The density of BaSrTi2O6 (Fm-3m) depends on the biaxial strain in the (001) plane. We look for the biaxial strain in the (001) plane at which it equals 5.417 g/cm³, within 0.005 g/cm³. All runs use MACE-MPA-0 in MACE. Only the settings 0, +0.5, +1 and +1.5 % are available for the calculations.

We begin at 0 %. The result is 5.449 g/cm³. The value so far is too high. We know that stretching a crystal usually lowers its density. This tells us which side to search. The next setting is +0.5 %, and it gives 5.414 g/cm³. That is close enough to 5.417 g/cm³. No further run is needed.